Lattice parameter c of Bi (P4/nmm) as a function of pressure

This search seeks the pressure at which the lattice parameter c of Bi (P4/nmm) equals 3.2810 Å within 0.0010 Å, computed with MACE-MPA-0 in MACE. The accessible settings are restricted to 0, 0.5, 1, 1.5 and 2 GPa.

Starting at 0 GPa gives 3.3057 Å.

The current value is too high, and pressure usually shortens the lattice parameters. The search therefore moves to 1 GPa, with 3.2913 Å.

The last two results, joined by a straight line, meet the target near 1.72 GPa. At 1.5 GPa, the closest available setting, the value is 3.2857 Å.

The linear estimate is about 1.92 GPa. Its nearest available setting, 2 GPa, returns 3.2803 Å.

This meets the target of 3.2810 Å within tolerance, ending the search after four runs.